# Locating the biaxial strain in the (010) plane that sets the density of ZrHf3 (Pmm2)

We searched for the biaxial strain in the (010) plane at which the density of ZrHf3 (Pmm2) equals 11.44 g/cm³ to within 0.04 g/cm³. All runs used PBEsol as implemented in CP2K. No setting other than -2.4, -1.2, 0, +1.2 and +2.4 % is accessible to the calculations.

The initial run at 0 % resulted in 11.80 g/cm³. So far the result is too high. It is known that stretching a crystal usually lowers its density. The search therefore moves to +1.2 %. There the value is 11.62 g/cm³. A straight line through the last two runs reaches the target at about +2.4 %. The nearest available setting is +2.4 %, which gave 11.44 g/cm³. This meets the tolerance. In total, the search required three runs.